### Which of the crystals of three elements reaches a target maximum zone-centre phonon frequency without LO shift

The aim is to find, among 11 crystals of three elements, a crystal with a maximum zone-centre phonon frequency without LO shift of 321 cm⁻¹ within 8 cm⁻¹. Candidates are calculated one after another with PBE in CP2K.

For each candidate, the mean nearest-neighbour distance is already available from earlier calculations.

```
candidate              mean nearest-neighbour distance (Å)
CdPbSe2 (P3m1)                                        2.77
TiMoSe4 (Imma)                                        2.57
InCuTe2 (C2/m)                                        2.89
Hf2SN2 (P6_3/mmc)                                     2.25
LiScS2 (R-3m)                                         2.61
NiPtSi (half-Heusler)                                 2.43
Ag2SeBr6 (Fm-3m)                                      2.81
Ta2CdMo (Heusler)                                     2.86
CsReSe4 (I4_1/amd)                                    2.59
CuAuSn2 (P-6m2)                                       2.70
AgSbS2 (R3m)                                          2.60
```

Within crystals of three elements, those with a larger mean nearest-neighbour distance have mostly shown a lower maximum zone-centre phonon frequency without LO shift in earlier results, and this guides the search.

First in line is Hf2SN2, with a calculated value of 626 cm⁻¹. Since the value is too high, we turn to CuAuSn2, with a larger mean nearest-neighbour distance of 2.70 Å. The result is 208 cm⁻¹. Next comes CsReSe4, whose mean nearest-neighbour distance of 2.59 Å is closest to the linear estimate of 2.58 Å. Its result is 325 cm⁻¹. This crystal is the one that was looked for, and the search ends here.